# The biaxial strain in the (001) plane that brings TaC (rock salt) to a chosen volume per atom

At what biaxial strain in the (001) plane does the volume per atom of TaC (rock salt) reach 11.05 Å³, within 0.02 Å³? Calculations with PET-OMat-S in UPET answer the question. Runs were possible at a fixed set of values, namely -3, -2, -1 and 0 %.

The first run, at 0 %, gives 11.22 Å³. A known effect guides the next step: stretching a crystal usually gives it more volume. The value so far is too high. So the search moves to −2 %. That run gives 10.89 Å³. Drawing a straight line through the last two results points to about −1.0 %. The closest setting we can use is −1 %. It gives 11.05 Å³. It lies within the tolerance of the target. No further run is needed.